At what biaxial strain in the (0001) plane is the density of Co2Ni2WSi7 (R3m) equal to 6.395 g/cm³, within 0.006 g/cm³? SevenNet-l3i5 calculations in SevenNet 0.13.0 give the answer. Runs are possible only at the following settings: -1, -0.5, 0, +0.5 and +1 %.

A run at 0 % yields 6.365 g/cm³.

-1 % comes next, because stretching a crystal usually lowers its density and the value so far is too low. It gives 6.423 g/cm³.

The last two results, joined by a straight line, hit the target at about -0.52 %. A run at -0.5 %, the nearest setting, gives 6.394 g/cm³.

This meets the target of 6.395 g/cm³ within the tolerance, and the search ends after three runs.